The question is at which pressure the volume per atom of Rb2Se (antifluorite) reaches 37.8 Å³, within 0.5 Å³. This is answered by calculations with SCAN in GPAW. Apart from 0, 1, 2 and 4 GPa, no settings are accessible to the runs.

The first run, at 0 GPa, gives 42.9 Å³.

The value so far is too high. Since pressure lowers the volume per atom, the next run uses 1 GPa, which gives 40.6 Å³.

A linear estimate from the last two runs puts the target at about 2.2 GPa. The closest setting available, 2 GPa, was used and gives 38.8 Å³.

The change was in the right direction but too small, so the next run was made further on, at 4 GPa. This gives 36.2 Å³.

No setting was found that meets the tolerance. The target of 37.8 Å³ lies between the results for the neighbouring settings 2 GPa and 4 GPa, but neither result falls within tolerance. The closest is 2 GPa, with 38.8 Å³. A straight line between the two results reaches the target at about 2.8 GPa.